Exercise: which of 9 crystals of space group R3c has a band gap of 4.6 eV, within 0.1 eV? The band gap is calculated one candidate at a time with PBEsol in SIESTA 5.4.2. These calculations start from structures relaxed with r2SCAN.

Known values of the mean atomic mass for the candidates are as follows.

| candidate | mean atomic mass (u) |
|---|---|
| Ag3AsSe3 | 90.78 |
| NaNbO3 | 32.78 |
| TiRuO3 | 39.39 |
| RuBiO3 | 71.61 |
| Cu3AsSe3 | 71.78 |
| ScAlO3 | 23.99 |
| ZnSiO3 | 28.29 |
| AlBiO3 | 56.79 |
| Au3AsSe3 | 128.96 |

Among crystals of space group R3c, a higher mean atomic mass mostly goes with a smaller band gap, according to earlier results. The search uses this rule. For Ag3AsSe3, the first candidate, the calculation gives 0.8 eV. The result is below target, so a lower mean atomic mass is called for. ScAlO3 has 23.99 u and comes out at 4.6 eV. The condition is satisfied, and the search is complete after two runs.